The task is to find the biaxial strain in the (001) plane that brings the mean nearest-neighbour distance of TaNbO5 (Pm) to 1.8953 Å, within 0.0020 Å. Each run is a PBEsol calculation in VASP 6.6.1. Only the settings -2, -1, 0, +1 and +2 % are open to us.

The starting point is 0 %. There the value is 1.9221 Å. So far the value is too high. We know that stretching a crystal usually moves its atoms apart. The search therefore moves to −2 %. The result is 1.8963 Å. That result is close enough to the target of 1.8953 Å. The search stops here.